Objective: the shear strain between [100] and [010] at which GaAlSb2 (Pmc2_1) has a band gap of 0.24 eV, to within 0.01 eV. Method: PBE+D3(BJ) as implemented in Quantum ESPRESSO. Input structures were relaxed with PBE in a separate step. Calculations are available only at the following settings: 0, +1.8, +3.6 and +5.4 %.

An initial run at 0 % gives 0.35 eV. With the first result, obtained at the end of the range, exceeding the target, the remaining candidates all lie on one side. +3.6 % follows and yields 0.24 eV. The target of 0.24 eV is thus reached within tolerance after two runs.